Searching over the thickness of a film with (11-20) faces for a wanted mean nearest-neighbour distance of NiPd (WC type)

The task is to find the thickness of a film with (11-20) faces at which NiPd (WC type) has a mean nearest-neighbour distance of 2.5424 Å. A deviation of 0.0010 Å is allowed. Each run uses EAM in LAMMPS. Settings in between cannot be run. The allowed settings are 5.3, 6.6, 8 and 9.3 Å.

The first run is at 8 Å. It gives 2.5361 Å. We are below the target. With one run, the trend is unknown. The next run is at 5.3 Å and gives 2.5166 Å. The last step went the wrong way. So the next run is at 9.3 Å, on the other side. It gives 2.5420 Å. The result agrees with 2.5424 Å within the tolerance. The search ends after three runs.